This section records a search among 12 crystals of space group R3c for one with a minimum direct gap of 0.956 eV, within 0.200 eV. Each candidate was calculated in turn with r2SCAN in the unnamed plane-wave code.

The table below lists the volume per atom of each candidate, taken from earlier calculations.

| candidate | volume per atom (Å³) |
|---|---|
| Ag3SbS3 | 22.79 |
| MgHfO3 | 11.36 |
| ScInC3N6 | 13.81 |
| MgTiO3 | 10.19 |
| MgZrO3 | 11.49 |
| GaInS3 | 20.20 |
| InBiC3N6 | 15.80 |
| YGaO3 | 11.19 |
| NaBiO3 | 13.16 |
| ZnGeO3 | 9.48 |
| MgSiO3 | 8.36 |
| CaTiO3 | 11.34 |

For crystals of space group R3c, earlier results indicate that a larger volume per atom mostly goes with a smaller value of minimum direct gap, and I chose the candidates with this in mind. My first calculation was for CaTiO3. The result is 3.314 eV. That is too high, so I turned next to a crystal with a larger volume per atom: InBiC3N6, whose volume per atom is 15.80 Å³. It gives 3.101 eV. Too high, so I looked for a larger volume per atom and took GaInS3 (20.20 Å³). The result is 0.991 eV. So this is the crystal that the search was meant to find, reached after three runs.